## Worked problem: a target ionisation energy among films that contain phosphorus

From 11 films that contain phosphorus, find one with an ionisation energy of 5.96 eV, to within 0.03 eV. Candidates are calculated singly with r2SCAN+D4 in the unnamed code. From earlier calculations, the candidates have the mean nearest-neighbour distances shown in the table.

```
candidate	crystal structure	film	mean nearest-neighbour distance (Å)
Ga5AsP3N(100)	Imm2	7.5 Å	2.215
Cd2PCl(11-20)	R3m	10.8 Å	2.471
GaAlP2(11-20)	P3m1	11.7 Å	2.327
Ga2PN(11-20)	P3m1	3.5 Å	1.937
Ba2Sr2P2O(100)	I4/mmm	9.6 Å	2.773
In3P2N(11-20)	P3m1	5.9 Å	2.318
In5Sb2P3(11-20)	R3m	6.5 Å	2.620
AlGaAsP(010)	Cm	17.7 Å	2.369
AlP(10-10)	wurtzite	10.0 Å	2.314
AlGaIn2P4(010)	Cm	10.0 Å	2.390
BP(110)	zinc blende	6.4 Å	1.908
```

To choose the next candidate, use the trend seen earlier for films that contain phosphorus: those with a larger mean nearest-neighbour distance mostly have a lower ionisation energy.

Starting with In5Sb2P3(11-20), the result is 5.14 eV. To bring the value up, AlGaIn2P4(010) is taken next, since its mean nearest-neighbour distance is smaller (2.390 Å). The result is 5.58 eV. The straight line through the last two points meets the target at a mean nearest-neighbour distance near 2.191 Å. The candidate closest to this is Ga5AsP3N(100) (2.215 Å): 5.13 eV. Against the rule of thumb, Ga5AsP3N(100) moved the value away from the target. The mean nearest-neighbour distance alone does not decide, and the search goes on. Since the value is too low, the search moves to a smaller mean nearest-neighbour distance. The choice is Ga2PN(11-20) (1.937 Å), which gives 5.73 eV. Since the value is too low, the search moves to a smaller mean nearest-neighbour distance. The choice is BP(110) (1.908 Å), which gives 5.97 eV. Here the crystal meets the target of 5.96 eV, and no further candidates need checking.